## Adjusting the strain along [001] under uniaxial stress to reach a target Fermi velocity in TiNbN2 (P4/mmm)

For TiNbN2 (P4/mmm), a Fermi velocity of 8.037 ×10⁵ m/s is wanted, with a tolerance of 0.004 ×10⁵ m/s. The strain along [001] under uniaxial stress is changed from run to run, and the Fermi velocity is calculated each time with rev-vdW-DF2 in CP2K. The choice of settings is limited, since a run can be set up only at -0.5, 0, +0.5 and +1 %.

First, the calculation is run at +0.5 %, giving 8.080 ×10⁵ m/s. Here the result lies too high. To find out which way to go, a second run is needed, and it is made at 0 %. A value of 8.107 ×10⁵ m/s is obtained. The next setting is found with a straight line through the last two runs, which meets the target at about +1.30 %. At +1 %, the nearest setting available, a value of 8.038 ×10⁵ m/s is obtained. The difference from the target, 8.037 ×10⁵ m/s, is now within the tolerance, so the search can be ended.